### Pressure needed for a chosen density in LiInCl4 (R-3m)

For LiInCl4 (R-3m), we look for the pressure that brings the density to 3.82 g/cm³, to within 0.03 g/cm³, using PBEsol calculations in GPAW 26.7.0. For this, the options are 0, 2, 4 and 6 GPa, with nothing outside that list.

We start at 0 GPa, which gives 3.30 g/cm³. The current value is too low. It is known that pressure raises the density, so 2 GPa is the sensible next setting. It gives 3.47 g/cm³. Using a straight line through the two latest runs, the estimate is about 6.1 GPa. The nearest setting available is 6 GPa. Result: 3.81 g/cm³. This result is within tolerance, and the search is done.